Using PBE in VASP, I searched for the thickness of a film with (11-20) faces at which MgZnTe2 (P3m1) has a band gap of 2.0 eV, within 0.1 eV. I can only run the calculation at the following settings: 4.5, 6.7, 8.9 and 11.2 Å.

The first run, at 4.5 Å, gives 2.8 eV. My first run used a setting at one end of the range, and its value came out too high. That leaves only the settings on one side, so I ran 8.9 Å next. It gives 2.2 eV. The last step went the right way but not far enough, so I ran 11.2 Å, further on. It gives 2.0 eV. The result meets the target of 2.0 eV within the tolerance, so the search ends after three runs.

The table below lists all runs described above, in the order in which I made them.

| thickness (Å) | band gap (eV) |
|---|---|
| 4.5 | 2.8 |
| 8.9 | 2.2 |
| 11.2 | 2.0 |